# Finding the share of Pt replaced by Au for a set density of states near the Fermi level in Pt (fcc)

At which share of Pt replaced by Au does the density of states near the Fermi level of Pt (fcc) come to 1.55 states/eV per atom, within 0.06 states/eV per atom? Calculations with PBEsol in FLEUR answer this. The crystal structures come from an earlier relaxation with a different method, r2SCAN. Runs are possible at 0, 25, 50, 75 and 100 % only.

The initial setting is 25 %, and the result is 1.15 states/eV per atom. This is below the target. One run does not show which way to move, so a second run follows at 50 %. It gives 0.99 states/eV per atom. The last step went the wrong way, so the next run lies on the other side, at 0 %. It gives 1.55 states/eV per atom. This result is close enough to 1.55 states/eV per atom, and the search ends after three runs.